## A search over crystals that contain gallium for a set band gap

This example searches among 13 crystals that contain gallium. The goal is a band gap of 4.767 eV, within 0.200 eV. Each run calculates one candidate with HSE06 in VASP. Structure relaxation was done earlier, with r2SCAN. The mean atomic mass is known in advance for each crystal. Here are the values.

```
candidate    structure  mean atomic mass (u)
GaAgSe2          P-4m2                    84
GaCd2AgSeS3         Cm                    72
Al5Ga3As8           Cm                    59
Ga3In2As5           Cm                    81
GaAl3N4           Pmm2                    26
NbGaO4            P2/c                    38
GaH3NF3           Aem2                    18
Ga2InAsP2         P3m1                    65
GaAl3N4             Cm                    26
GaIn4Sb3P2          Cm                    96
Al3GaSb3As        Amm2                    74
Al2Ga3As5         Imm2                    64
AlGa2InAs4       P-4m2                    73
```

Earlier results for crystals that contain gallium show that those with a higher mean atomic mass mostly have a smaller band gap. We use this to choose the next candidate.

We start with GaIn4Sb3P2. The result is 0.257 eV.

The result lies below the target. So we turn to NbGaO4, which has a lower mean atomic mass of 38 u. Its value is 4.670 eV.

This matches the target of 4.767 eV, so this crystal is the answer.